Among 11 point defects in crystals that contain aluminium, we want one whose maximum gap near the Fermi level is 0.9 eV, within 0.1 eV. The maximum gap near the Fermi level is calculated for each candidate in turn, with r2SCAN in VASP 6.6.1. Here is the distance to the site's neighbours of each candidate, taken from earlier calculations:

```
candidate,crystal structure,defect,mean distance to neighbours (Å)
Al3As2P,I-4m2,"N-doped, cell of 30 atoms",2.000
Al2AsP,Pm,8.33% C,2.004
Al3GaO6,Cm,"Si-doped, cell of 30 atoms",1.831
LiZrAlPd,F-43m,"Hf-doped, cell of 32 atoms",2.729
MnAl2O4,spinel,"Cu-doped, cell of 28 atoms",1.981
Al3AsP2,P3m1,"Te-doped, cell of 54 atoms",2.666
Al7GaSb4As4,Cm,7.14% Cd,2.697
AlGaInSb3,Cm,"Sn-doped, cell of 24 atoms",2.880
Al3B5N8,Cm,"Ge-doped, cell of 32 atoms",1.884
Al3InAs4,P-43m,"Sn-doped, cell of 32 atoms",2.648
AlFeBi2O6,R3,"Sn-doped, cell of 40 atoms",2.166
```

The choice is guided by earlier results for point defects in crystals that contain aluminium, where a larger distance to the site's neighbours usually came with a smaller maximum gap near the Fermi level. For the first candidate, Si-doped Al3GaO6, the maximum gap near the Fermi level is 3.8 eV. That is too high, so we move to a crystal with a larger distance to the site's neighbours: Sn-doped AlGaInSb3, at 2.880 Å. It gives 0.2 eV. The straight line through the two most recent results hits the target at about 2.676 Å in distance to the site's neighbours. Nearest remaining is Te-doped Al3AsP2, at 2.666 Å, giving 1.7 eV. From the last two runs, a linear estimate suggests a distance to the site's neighbours near 2.780 Å. Hf-doped LiZrAlPd is closest among the rest at 2.729 Å, and it comes out at 0.9 eV. So this is the one, and the search ends here.